We set out to find which strain along [100] under uniaxial stress gives Fe2CoNi (P4mm) a density of 8.799 g/cm³, within 0.004 g/cm³, by calculating with PBEsol in VASP 6.6.1. Any answer has to come from a short list, since runs are available at -0.75, 0, +0.75 and +1.5 % and nowhere in between.

Starting at +1.5 %, we obtain 8.775 g/cm³.

At this point the value is too low. It is well established that stretching a crystal usually lowers its density, so 0 % is the sensible next step. It gives 8.832 g/cm³.

If the last two results are joined by a straight line, the target lies at about +0.87 %. The nearest setting available, +0.75 %, gives 8.801 g/cm³.

That lies within the tolerance, and no further runs are needed.